## A crystal with a chosen effective hole mass from among crystals that contain scandium

This section follows a search among 11 crystals that contain scandium for an effective hole mass of 2.9 mₑ, within 0.1 mₑ, in which the candidates are calculated one at a time with PBE in CP2K.

Earlier calculations provide the band gap for every candidate, as collected below.

```
candidate          band gap (eV)
YSc2Al2N5 (C2/m)           0.622
ScGaN2 (Cm)                2.457
YScTa2O8 (P2)              4.191
Sc2GeS4 (I-4m2)            0.567
La2ScAlO6 (R-3)            4.527
ScBi3Se2O4 (Amm2)          1.136
YScInN3 (I4mm)             0.661
ScZnInO4 (R3m)             1.676
Sc2AlN3 (R3)               1.718
YSc2GaN4 (P2/m)            0.553
Mg2ScVO6 (Cc)              2.207
```

Among crystals that contain scandium, a larger band gap has mostly gone together with a larger effective hole mass in earlier results. The search makes use of this tendency.

The first candidate is Sc2AlN3, whose effective hole mass comes out as 0.5 mₑ.

As the last result is too low, we move to YScTa2O8, whose band gap is larger at 4.191 eV, and obtain 2.9 mₑ.

This meets the target 2.9 mₑ within the tolerance, and the search among the crystals concludes after two runs.